The task is to identify which of 11 crystals with the zinc-blende structure has a minimum direct gap within 0.10 eV of 2.00 eV, calculating the minimum direct gap with revPBE in FLEUR for one candidate at a time. The structures had been relaxed with PBEsol before these calculations.

Known values of mean atomic mass for all candidates:

| candidate | mean atomic mass (u) |
|---|---|
| ZnS | 49 |
| ZnSe | 72 |
| SiGe | 50 |
| ZnTe | 96 |
| MgS | 28 |
| CdS | 72 |
| ZnO | 41 |
| AlAs | 51 |
| GaAs | 72 |
| BAs | 43 |
| GaP | 50 |

For crystals with the zinc-blende structure, earlier results indicate that the minimum direct gap is mostly smaller where the mean atomic mass is higher. The choice of candidates follows this trend.

The first candidate is BAs, with a minimum direct gap of 3.28 eV.

Since the value is above the target, the next candidate has a higher mean atomic mass: ZnSe at 72 u, giving 1.47 eV.

That is too low, so a crystal with a lower mean atomic mass comes next: AlAs, with a mean atomic mass of 51 u. It gives 2.07 eV.

This crystal meets the target of 2.00 eV, and the search stops here.